Thickness of a hydrogen-capped film with (110) faces as a route to a target minimum direct gap in SiGe (zinc blende)

The question here is the thickness of a hydrogen-capped film with (110) faces at which SiGe (zinc blende) attains a minimum direct gap of 0.72 eV, within 0.05 eV, and it is answered by calculations with LDA in the unnamed plane-wave code. Runs could be performed at 3.9, 7.9, 11.8 and 15.7 Å and at no other settings.

A first calculation at 11.8 Å gives 0.86 eV. With the result too high and no direction yet known, a second run is made at 15.7 Å, giving 0.74 eV. That result is within the tolerance, and no further runs were needed.